At which biaxial strain in the (001) plane does the mean nearest-neighbour distance of CsRbOs4O12 (I-4m2) reach 2.0115 Å, within 0.0010 Å? I ran PBEsol calculations in the unnamed plane-wave code to find out. The runs are limited to the following settings: -3, -2, -1 and 0 %.

Starting at 0 % gives 2.0279 Å.

Stretching a crystal usually moves its atoms apart. Given that the value is too high, -1 % is the sensible next setting, and it gives 2.0199 Å.

Drawing a straight line through the last two results puts the target near -2.0 %. I ran the nearest setting, -2 %, and got 2.0120 Å.

That meets the target of 2.0115 Å within the tolerance. The search is finished.